The task is to find, among 13 crystals that contain manganese, one with a density of 5.43 g/cm³, within 0.30 g/cm³. Candidates are calculated one by one with PBEsol in GPAW. The mean atomic mass of each candidate is already known:

| candidate | structure | mean atomic mass (u) |
|---|---|---|
| Rb2MnF4 | I4/mmm | 43.12 |
| Mn2TeS | R-3m | 67.38 |
| MnNiPdPt | Pmmm | 103.78 |
| Ti2MnO4 | spinel | 30.67 |
| Cs2MnTlH6 | Fm-3m | 53.12 |
| Mn3Zn4Re | P4/mmm | 76.57 |
| Mn3GaCo3Pb | P4mm | 77.32 |
| MnFeNiPt | P4mm | 91.14 |
| MnZnO2 | P-6m2 | 38.08 |
| MnPd7 | Cmmm | 99.98 |
| Cs2MnF4 | I4/mmm | 56.68 |
| MnCr3Se4 | P2/m | 65.85 |
| MgMn2Co | F-43m | 48.28 |

For crystals that contain manganese, a higher mean atomic mass mostly goes with a higher density. We use this to pick the next candidate. First candidate: Mn3GaCo3Pb, giving 9.91 g/cm³. Too high. Next comes a crystal with a lower mean atomic mass, Rb2MnF4 (43.12 u). Result: 4.08 g/cm³. A straight line through the last two results puts the target at a mean atomic mass of about 51.04 u. Of the candidates left, Cs2MnTlH6 comes nearest, at 53.12 u. It gives 5.38 g/cm³. The result is within the tolerance. The search ends with this crystal.